The question was which of these 10 crystals that contain nitrogen reaches a transverse speed of sound of 2.919 km/s, give or take 0.100 km/s. I worked through them one by one with PET-OMat-S in UPET 0.3.1.

I already had the volume per atom of every candidate from previous calculations, listed below.

```
candidate,structure,volume per atom (Å³)
ScTiN2,P-3m1,10.49
InBN2,I-42d,9.81
Ta2NbN3,Pmc2_1,11.65
TiVW2N2,C222,11.87
Ta6CN2,P-31c,13.62
Ti7C3N4,I4mm,9.86
Zr3HfN4,Pm-3m,12.01
V3Cr2N5,C2/m,8.76
Ta2W3N5,P-6m2,10.62
TaNb2VN4,R3m,10.56
```

From what we already know about crystals that contain nitrogen, a lower transverse speed of sound usually comes with a larger volume per atom. That guided the next pick.

I began with Ta2W3N5 and found a transverse speed of sound of 3.128 km/s. The result exceeded the target, and a candidate with a larger volume per atom was chosen, Ta2NbN3 at 11.65 Å³. This gave 3.832 km/s. With Ta2NbN3 I ended up further from the target, which the rule of thumb didn't predict. Other factors besides volume per atom must matter. I kept going. The next candidate, Zr3HfN4, has a larger volume per atom, namely 12.01 Å³, since the last result was too high. Its value is 3.864 km/s. Zr3HfN4 moved the result away from the target despite its volume per atom, which shows that volume per atom isn't the whole story. The search went on from there. Since the last result is too high, tried Ta6CN2 (a larger volume per atom, 13.62 Å³) and got 2.878 km/s. So this is the crystal I was looking for, and I stopped after four runs.